Problem: which of the 10 crystals that contain nitrogen has a minimum direct gap of 6.09 eV, to within 0.20 eV? The minimum direct gap is calculated with HSE06 in Quantum ESPRESSO, one candidate at a time. Structural relaxation had been carried out beforehand with PBEsol.

Known values of mean atomic mass for the candidates:

```
candidate  structure  mean atomic mass (u)
Hf2SN2      P6_3/mmc                    83
SrTiN2        P4/nmm                    41
Zr2SN2      P6_3/mmc                    49
ScAlN2          P3m1                    25
LiCNO            R3m                    12
NaCNO            R3m                    16
Al2PN            R3m                    25
Hf2SN2         P-3m1                    83
AlN         wurtzite                    20
KCNO             R3m                    20
```

Earlier results suggest that, for crystals that contain nitrogen, a higher mean atomic mass usually comes with a smaller minimum direct gap, so we choose accordingly.

First, Hf2SN2 (P-3m1): 2.80 eV. The result is too low, so a crystal with a lower mean atomic mass comes next: SrTiN2, with a mean atomic mass of 41 u. It gives 1.86 eV. Contrary to the rule of thumb, SrTiN2 took the result further from the target. The mean atomic mass alone does not decide the matter, and we go on. Since the value falls short of the target, we choose a lower mean atomic mass: LiCNO (12 u), which gives 6.37 eV. From the last two results, a straight line places the target at about 14 u in mean atomic mass. We take NaCNO (16 u) and obtain 6.06 eV. Result: NaCNO gives 6.06 eV, which meets the target. Four runs were needed in all.